## Locating the biaxial strain in the (0001) plane at which Mn6PtIr (P-6m2) attains a target volume per atom

Objective: the biaxial strain in the (0001) plane at which Mn6PtIr (P-6m2) has a volume per atom of 11.986 Å³, to within 0.010 Å³. Method: PBE as implemented in the unnamed plane-wave code. Calculations are available only at the following settings: 0, +0.5, +1 and +1.5 %.

Starting at 0 %, the calculation returns 11.814 Å³. The current value is too low. Since stretching a crystal usually gives it more volume, the next run uses +0.5 % and gives 11.899 Å³. From a straight line through the last two runs, the target lies at about +1.01 %. The run at +1 %, the closest available setting, gives 11.986 Å³. This agrees with the target within the tolerance. The search ends after three runs.

The runs, in chronological order, are summarized in the following table.

```
strain (%),volume per atom (Å³)
0,11.814
0.5,11.899
1,11.986
```